Calculations with PBE in VASP 6.6.1 determine the maximum gap near the Fermi level of 14 silicon-doped crystals, one at a time, until one comes to 0.72 eV, within 0.08 eV. Earlier calculations provide the distance to the site's neighbours of all candidates. They are listed here.

| candidate | crystal structure | defect | mean distance to neighbours (Å) |
|---|---|---|---|
| GaAlP2 | P3m1 | Si-doped, cell of 36 atoms | 2.30 |
| Ga7As2P5 | R3m | Si-doped, cell of 42 atoms | 2.40 |
| Al5Sb2As2P | Cm | Si-doped, cell of 30 atoms | 2.45 |
| Al2Ga3N5 | I-4m2 | Si-doped, cell of 50 atoms | 1.79 |
| GaInP2 | R3m | Si-doped, cell of 28 atoms | 2.47 |
| Ba2TaBiO6 | R-3 | Si-doped, cell of 40 atoms | 2.36 |
| InP | I-4m2 | Si-doped, −1.5% biaxial strain in the (001) plane, cell of 32 atoms | 2.56 |
| Al3GaIn2N6 | P3m1 | Si-doped, cell of 36 atoms | 1.83 |
| Al3InSb2AsP | Pmm2 | Si-doped, cell of 32 atoms | 2.49 |
| Al3GaSb2As2 | Fmm2 | Si-doped, cell of 32 atoms | 2.55 |
| HgSb2O6 | P-31m | Si-doped, cell of 27 atoms | 1.82 |
| ZrHf2TiO8 | I-4 | Si-doped, cell of 48 atoms | 1.69 |
| GaN | zinc blende | Si-doped, cell of 32 atoms | 1.80 |
| GaAl3As4 | Pm | Si-doped, cell of 32 atoms | 2.44 |

The choice among silicon-doped crystals is guided by earlier results. Within silicon-doped crystals, a larger distance to the site's neighbours mostly comes with a smaller maximum gap near the Fermi level. The search starts with Si-doped Al3InSb2AsP, which gives 0.52 eV. This is too low, so a crystal with a smaller distance to the site's neighbours is next: Si-doped Ga7As2P5, at 2.40 Å. It gives 0.81 eV. By a straight line through the two latest results, the target lies near a distance to the site's neighbours of 2.43 Å. The nearest remaining candidate is Si-doped GaAl3As4, with 2.44 Å, which gives 0.90 eV. The result for Si-doped GaAl3As4 moved away from the target, against the rule of thumb. So the distance to the site's neighbours is not all that counts, and the search goes on. Since the value is above the target, Si-doped GaInP2 is chosen for its larger distance to the site's neighbours of 2.47 Å. Its result is 0.68 eV. The search ends with this crystal, which meets the target of 0.72 eV after four runs.